Question: at which share of S replaced by Se does the lattice parameter a of AlGaS3 (Cm) reach 15.5991 Å, within 0.0300 Å? I answer it with PBEsol calculations in GPAW 26.7.0. My calculations are restricted to 0, 33.3, 50, 83.3 and 100 %, so the answer has to come from those runs.

I start at 33.3 %, which gives 15.5082 Å. That is too low, and one run does not tell me which way to move, so I try 0 % next. It gives 15.3515 Å. The linear estimate from the last two runs is about 53 %. Nearest setting available: 50 %. Result: 15.5818 Å. That is inside the tolerance, and I need no further runs.